Which of 11 crystals of space group P-3m1 has a lattice thermal conductivity at 300 K of 19.8 W/(m K), to within 0.7 W/(m K)? We calculate the lattice thermal conductivity at 300 K with PBEsol in VASP, one candidate at a time.

Earlier calculations give the following values of Debye temperature for the candidates.

```
candidate   elastic Debye temperature (K)
MgPb2Se3                            223.6
CaBe2As2                            444.3
Y2SO2                               490.2
SrMg2Bi2                            209.6
BaMg2Bi2                            198.2
CdPb2Te2S                           179.2
KIrS2                               317.9
BaCaLi2Sb2                          279.9
Al2GaN3                             966.4
BaMg2P2                             388.4
Li2HfN2                             629.0
```

In earlier results for crystals of space group P-3m1, candidates with a higher Debye temperature have mostly had a higher lattice thermal conductivity at 300 K, which points the search in a useful direction. Our first choice is BaMg2P2. Its lattice thermal conductivity at 300 K is 5.9 W/(m K). Too low. The next candidate, Li2HfN2, has a higher Debye temperature (629.0 K) and gives 14.7 W/(m K). To bring the value up, we pick Al2GaN3, whose Debye temperature of 966.4 K is higher. This yields 19.7 W/(m K). That matches 19.8 W/(m K) within the tolerance, so this crystal is the one sought, found after three runs.